We want a crystal with a minimum direct gap of 1.546 eV, give or take 0.060 eV, from a set of 11 films that contain selenium. Each candidate gets its own PBEsol calculation in the unnamed code. For reference, the table below gives the mean nearest-neighbour distance of the candidates, taken from earlier calculations.

```
candidate,crystal structure,film,mean nearest-neighbour distance (Å)
Hg5Te2Se2S(11-20),R3m,6.6 Å,2.6239
BeCdHgSe3(11-20),P3m1,8.1 Å,2.3969
InCdAgSe3(010),Cm,6.4 Å,2.5562
Zn4SeS3(11-20),P3m1,9.6 Å,2.2927
ZnCdSe2(11-20),P3m1,10.3 Å,2.4601
Hg2SeS(11-20),P3m1,4.2 Å,2.4776
Mg2Zn2TeSe3(11-20),–,"8 Å, Te at the surface",2.4532
Ge3SnTe2Se2(010),Cm,10.3 Å,2.6338
Lu2Se3(010),Immm,5.5 Å,2.6832
MgZnSe2(11-20),R3m,12.2 Å,2.4449
Zn2SeS(11-20),P3m1,5.8 Å,2.2992
```

For films that contain selenium, the mean nearest-neighbour distance and the minimum direct gap have mostly moved in opposite directions in earlier results. So we pick candidates with that in mind. The first candidate is InCdAgSe3(010). Its minimum direct gap comes out at 1.099 eV. The value falls short, so we pick ZnCdSe2(11-20), with a smaller mean nearest-neighbour distance of 2.4601 Å. Its result is 1.562 eV. This crystal meets the target, and we stop.